This search covers 13 crystals that contain aluminium. The target is a maximum zone-centre phonon frequency without LO shift of 453.69 cm⁻¹, within 20.00 cm⁻¹, calculated with r2SCAN in the unnamed code for one candidate at a time.

The volume per atom of every candidate is known from previous calculations and is tabulated as follows.

| candidate | structure | volume per atom (Å³) |
|---|---|---|
| HfAlCu2 | P4mm | 14.78 |
| Al5As3P2 | R3m | 21.92 |
| Zn2AlAgTe4 | I-42m | 29.63 |
| Al2O3 | P-4m2 | 10.14 |
| AlGa2Sb3 | P3m1 | 29.04 |
| Al3AsP2 | P3m1 | 21.30 |
| TiNbAl6 | Cmmm | 15.72 |
| Mg2TaAlO6 | Fm-3m | 10.83 |
| TaAlN | P4/nmm | 13.11 |
| AlIn2N3 | P3m1 | 13.84 |
| AlRu | CsCl type | 13.25 |
| Al5Cu | P-3m1 | 15.12 |
| AlN | P6_3/mmc | 9.71 |

For crystals that contain aluminium, previous results indicate that the maximum zone-centre phonon frequency without LO shift is mostly lower where the volume per atom is larger. Candidates are chosen accordingly. Starting with AlIn2N3, the result is 787.54 cm⁻¹. Since the result is too high, Al5As3P2 is chosen next for its larger volume per atom of 21.92 Å³. The result is 459.71 cm⁻¹. With the target at 453.69 cm⁻¹, this result is close enough, and the search concludes with this crystal.